Finding the biaxial strain in the (001) plane that sets the minimum direct gap of Si2SnC3 (Cm)

The question is at which biaxial strain in the (001) plane the minimum direct gap of Si2SnC3 (Cm) reaches 1.383 eV, within 0.010 eV. Calculations with PBE in the unnamed code answer it. Runs are available only at -1.5, -0.75, 0, +0.75 and +1.5 %.

Starting at 0 %, the calculation gives 1.343 eV. This is too low. One run does not show which way to go, so a second run is made at +1.5 %. It gives 1.429 eV. The last two runs, joined by a straight line, point to about +0.70 %. The next run is at +0.75 %, the nearest setting. It gives 1.390 eV. The target of 1.383 eV is reached within the tolerance. The search ends here after three runs.